This entry records a search for the biaxial strain in the (110) plane at which Si2Sn (I-4m2) attains a volume per atom of 24.61 Å³ to within 0.05 Å³, using r2SCAN in VASP. Calculations for this entry are available only at -1.6, -0.8, 0, +0.8 and +1.6 %.

A first calculation at +0.8 % returns 24.85 Å³. So far the result is too high. It is known that stretching a crystal usually gives it more volume, so -0.8 % is the natural next step, and it gives 24.38 Å³.

By a linear estimate from the last two runs, the target should lie near -0.02 %. Using the closest available setting, 0 %, gives 24.62 Å³. With this the result falls inside the tolerance, so no further runs are needed.